This section searches for the biaxial strain in the (001) plane that brings the density of Ti3VSi8 (Amm2) to 4.42 g/cm³, to within 0.01 g/cm³, using LDA calculations in VASP 6.6.1. For this question the available settings are -2.4, -1.6, -0.8 and 0 %. No other values can be computed.

At −0.8 %, the first run yields 4.38 g/cm³.

It is known that stretching a crystal usually lowers its density. As the value obtained so far is too low, the search moves to −1.6 %, and the result there is 4.43 g/cm³.

Since this falls within the tolerance, the search is complete after two runs.